Selection from crystals that contain aluminium by shear modulus

The task is to find, among 14 crystals that contain aluminium, a crystal with a shear modulus of 118.16 GPa, within 4.00 GPa. Candidates are calculated one at a time with MACE-MPA-0 in MACE 0.3.16.

For each candidate, the volume per atom from previous calculations is given in the table below.

```
candidate             volume per atom (Å³)
ScNb2AlO8 (C222)                     12.86
Al3Ga4InAs8 (R3m)                    24.29
Al2Pt (antifluorite)                 17.40
Al2GaIn2As5 (C2)                     25.78
Al5BAs6 (P3m1)                       22.08
AlGa2Sb2As (Imm2)                    27.58
AlIn3Cd2O8 (R-3m)                    13.49
Sc4Al3N7 (Immm)                      10.28
Mn2Al2GaGe (P4mm)                    14.94
AlGaInP3 (Pm)                        22.71
LiAl5O8 (Pmna)                        9.13
TiAl (NiAs type)                     16.45
CaTiAl2O6 (P4/mmm)                    9.79
Y6AlGaN8 (P3m1)                      15.99
```

As a guide, earlier data on crystals that contain aluminium show that the shear modulus is mostly lower for those whose volume per atom is larger. The first candidate is Mn2Al2GaGe, with a calculated shear modulus of 45.78 GPa. The result is too low. The next candidate, LiAl5O8, has a smaller volume per atom (9.13 Å³) and gives 118.58 GPa. The result agrees with the target of 118.16 GPa within the tolerance. The search ends with this crystal.